Among 11 films with (001) faces, the search looks for one whose ionisation energy comes to 5.4 eV, give or take 0.1 eV, calculating candidates one by one with r2SCAN in VASP 6.6.1. For every candidate, the band gap is known from previous calculations, as the following table shows.

```
candidate      crystal structure    film  band gap (eV)
Al2Si2O7(001)               C2/c  13.2 Å           5.46
InAs(001)                   Pa-3  11.1 Å           0.62
ScTaO4(001)                 P2_1  10.3 Å           3.71
BaBr2(001)                  Pnma  19.7 Å           4.93
Al2Ge2O7(001)               C2/c   9.1 Å           4.15
LiScO2(001)             P4_12_12   8.2 Å           3.92
MgSiO3(001)                 C2/c   9.8 Å           3.79
YSc4N5(001)                 I4/m   9.1 Å           0.55
AlSiP3(001)                 Pnma   9.1 Å           0.45
AlGaS3(001)                 C2/m  20.3 Å           1.86
Cd2P3I(001)                 C2/c   3.7 Å           1.50
```

Among films with (001) faces, the band gap and the ionisation energy tend to rise together in earlier results, so a larger band gap points to a higher ionisation energy. This helps decide where to look.

The calculation begins with AlGaS3(001) and returns 6.8 eV. The value lies above the target. A smaller band gap is needed, and AlSiP3(001), with 0.45 eV, gives 5.4 eV. That falls inside the tolerance, so this is the crystal the search set out to find.